### Finding the biaxial strain in the (0001) plane that gives GaBPN (P3m1) a chosen volume per atom

At what biaxial strain in the (0001) plane does the volume per atom of GaBPN (P3m1) reach 11.417 Å³, within 0.060 Å³? We answer this with calculations using PBEsol in ABINIT. Only the following settings are available for runs: -3, -1.5, 0, +1.5 and +3 %.

Starting at +3 %, we find 12.368 Å³.
Because stretching a crystal usually gives it more volume, a result that is too high points toward +1.5 %. Running at +1.5 %, we obtain 12.049 Å³.
A straight line through the last two runs reaches the target at about −1.5 %. The nearest available setting is −1.5 %, which gives 11.425 Å³.
The value falls within the tolerance, so no further runs are needed. In all, the search took three runs.